The question here is the strain along [001] under uniaxial stress at which ZnCdC4S4N4 (I-4) attains a volume per atom of 20.512 Å³, within 0.020 Å³, and it is answered by calculations with PBEsol in VASP 6.6.1. Runs could be performed at -1.2, 0, +1.2 and +2.4 % and at no other settings.

The search begins at -1.2 %, which gives 20.188 Å³. Here the value was too low, and stretching a crystal usually gives it more volume. The next setting chosen on that basis was +1.2 %, giving 20.509 Å³. Since this is within the tolerance of the target value, the search was complete after two runs.